Finding the biaxial strain in the (001) plane that gives BaTi2PbO6 (Amm2) the wanted in-plane stress

The question is simple to state: what biaxial strain in the (001) plane gives BaTi2PbO6 (Amm2) an in-plane stress of 4.77 GPa, to within 0.50 GPa? Calculations with PET-OMAD-S+D3(BJ) in UPET provide the answer. For this question, I am limited to -1.5, -0.75, +0.75 and +1.5 %.

I start with a run at −0.75 % and obtain −2.68 GPa. My result is too low at this point. Since more stretching needs more tensile stress, the next setting should be +1.5 %. It gives 4.89 GPa. This is within the tolerance, so the search ends here. To hit 4.77 GPa exactly, interpolation between the runs points to about +1.464 %.